Which of the crystals that contain zinc comes closest to a target elastic constant C11

Which of these 11 crystals that contain zinc has an elastic constant C11 of 202 GPa, give or take 5 GPa? One candidate at a time, PET-OMat-S calculations in UPET answer that. Based on earlier calculations, the candidates have the following mean nearest-neighbour distance:

```
candidate  structure  mean nearest-neighbour distance (Å)
ZnCo6P4        P-6m2                                2.267
La2ZnPt       P4/mmm                                3.198
Zn4As2S       P4/mmm                                2.565
Zn4TeSe3       P-43m                                2.522
ZnCdIN           R3m                                2.475
Zn4HgTe5         I-4                                2.699
Mg2ZnPd       P4/mmm                                2.782
Zn6TeSe4S       P3m1                                2.468
TiZnNiCu        P4mm                                2.538
MnZn6O8        Fm-3m                                2.058
Zn4BeSe5       I-4m2                                2.422
```

For crystals that contain zinc, earlier results suggest that a larger mean nearest-neighbour distance usually comes with a lower elastic constant C11, so the choice follows that trend.

1. For ZnCdIN, the first candidate, the calculation gives 100 GPa.
2. The value falls short, so the choice falls on MnZn6O8, which has a smaller mean nearest-neighbour distance of 2.058 Å. It gives 203 GPa.

It falls within the tolerance, so the crystal has been found.